This memo sets out a search for the pressure giving AlN (zinc blende) a volume per atom of 10.28 Å³ within 0.03 Å³, using PBE calculations in the unnamed plane-wave code. The settings that can be calculated are -2, -1, 0, 0.3, 0.7, 1.5, 3, 5, 7.5 and 10 GPa. Values in between cannot be run.

We began at 0.7 GPa, which gives 10.63 Å³. Because pressure lowers the volume per atom, a value that is too high points towards 5 GPa. That setting is run next and yields 10.41 Å³. A straight line through the last two runs reaches the target at about 7.54 GPa. The nearest available setting is 7.5 GPa, which gives 10.29 Å³. This is within tolerance of the target, so the search ends after three runs.